### Finding the biaxial strain in the (0001) plane that gives Nb2CN (P-3m1) the volume per atom we want

Our task is to find the biaxial strain in the (0001) plane at which Nb2CN (P-3m1) has a volume per atom of 10.82 Å³, within 0.02 Å³. We shall do this by running PBEsol calculations in Quantum ESPRESSO 7.5. Only the following settings are available for the runs: -1, 0, +1 and +2 %.

We begin at 0 %, which gives 10.67 Å³. At the moment the value is too low. It helps to recall that stretching a crystal usually gives it more volume. Following this, we choose +2 %, and the result is 10.97 Å³. The last two runs define a straight line, which crosses the target near +1.0 %. The closest setting on offer is +1 %. It gives 10.82 Å³. The result is close enough to the target value of 10.82 Å³, so no further runs are needed.